Calculations with ABINIT 10.8.3, using PBEsol, are employed to determine the biaxial strain in the (10-10) plane at which the maximum zone-centre phonon frequency without LO shift of BeO (wurtzite) equals 864.0 cm⁻¹ to within 1.0 cm⁻¹. Calculations are, however, available only at 0, +0.8, +1.6 and +2.4 %, so the answer must be drawn from these settings alone.

The first run, at 0 %, gives 873.9 cm⁻¹.

At the extreme setting tried first, the value came out too high. This leaves only the settings on one side of it, and of these +1.6 % is the next to be tried, yielding 856.9 cm⁻¹.

Drawing a straight line through the two most recent results, one expects the target at roughly +0.93 %. At +0.8 %, the nearest available setting, the value is 863.8 cm⁻¹.

The target of 864.0 cm⁻¹ is thereby met to within the tolerance, and the search stops here.